My target is a band gap of 0.43 eV for Al3In2As5 (R3m), with a tolerance of 0.01 eV. I vary the biaxial strain in the (0001) plane and calculate each setting with LDA in Quantum ESPRESSO 7.5. For this question I am limited to the settings 0, +1, +2 and +3 %, and I cannot place runs between them.

My first calculation was at 0 %. The result is 0.53 eV. Since the first value, taken at one end of the available settings, was too high, the remaining candidates all lie on a single side. Next comes +2 %, and it gives 0.47 eV. On a linear estimate through the last two runs, the target lies at about +3.3 %. I used +3 %, the nearest available, and obtained 0.42 eV. Since this is within the tolerance, no further runs were needed.